At which pressure does the lattice parameter c of Sr2TaSnO6 (P4/mmm) reach 8.17 Å, within 0.01 Å? To answer this I ran calculations with PET-OMat-S in UPET. Please keep in mind that the runs are restricted to 0, 2.5, 5 and 10 GPa.

The calculation at 10 GPa, the first of the series, gave 8.07 Å.

It is known that pressure usually shortens the lattice parameters. As the value was too low, the next run used 5 GPa, and the result was 8.17 Å. With this result the target is met within the tolerance, after two runs.